We search 12 crystals of space group Pmm2 for a band gap of 4.1 eV, within 0.1 eV, calculating one candidate after another with PBE as implemented in Quantum ESPRESSO 7.5. The formation energy of every candidate is already known from earlier calculations. The table below collects these values.

```json
[
  {"candidate": "Sr2ZrHfO6", "formation energy (eV/atom)": -3.3010},
  {"candidate": "Ca2ScTaO6", "formation energy (eV/atom)": -3.0773},
  {"candidate": "InBSbAs", "formation energy (eV/atom)": 0.2898},
  {"candidate": "Al3Ga3AsP5", "formation energy (eV/atom)": -0.5058},
  {"candidate": "InNi6Bi", "formation energy (eV/atom)": 0.0406},
  {"candidate": "Zr3HfO8", "formation energy (eV/atom)": -3.4177},
  {"candidate": "Mn2CrCo", "formation energy (eV/atom)": 0.0641},
  {"candidate": "Ta2V3Mo3", "formation energy (eV/atom)": -0.0665},
  {"candidate": "Zn2Cd2TeSe3", "formation energy (eV/atom)": -0.5866},
  {"candidate": "TiWO5", "formation energy (eV/atom)": -2.3958},
  {"candidate": "MgZn2HgSe4", "formation energy (eV/atom)": -0.6964},
  {"candidate": "YSc3In2N6", "formation energy (eV/atom)": -1.0943}
]
```

For crystals of space group Pmm2, a higher formation energy has mostly gone along with a smaller band gap in earlier results. That trend guides which candidate to try. Starting with Ca2ScTaO6, the calculation gives 3.0 eV. The value falls short, so we move to Zr3HfO8, with a lower formation energy of -3.4177 eV/atom, and obtain 4.1 eV. This is the crystal we were looking for, so the search stops here.